The aim is to find the pressure at which AuSbS2 (C2/m) has a volume per atom of 21.53 Å³ (tolerance 0.03 Å³). Calculations were run with PBE in VASP 6.6.1. The available settings are limited to 0, 0.5, 1 and 1.5 GPa.

The search begins at 0 GPa, which yields 22.00 Å³.

The value so far is too high. Since pressure lowers the volume per atom, the next run used 0.5 GPa, which gave 21.75 Å³.

The last two runs, joined by a straight line, point to about 0.94 GPa. Taking the nearest available setting, 1 GPa, gives 21.52 Å³.

This is within the tolerance of the target, so the search ends here.

The table below lists every run described above, in the order in which they were carried out.

| pressure (GPa) | volume per atom (Å³) |
|---|---|
| 0 | 22.00 |
| 0.5 | 21.75 |
| 1 | 21.52 |